The aim is the pressure that brings the lattice parameter a of Ir (fcc) to 3.8347 Å within 0.0007 Å. The calculations use MEAM in LAMMPS. Calculations are available only at 0, 1.5, 3 and 4.5 GPa.

At 0 GPa, the first calculation yields 3.8400 Å.

The value so far is too high. Since pressure usually shortens the lattice parameters, the next run used 1.5 GPa, which gave 3.8349 Å. With this, the search for 3.8347 Å is complete after two runs.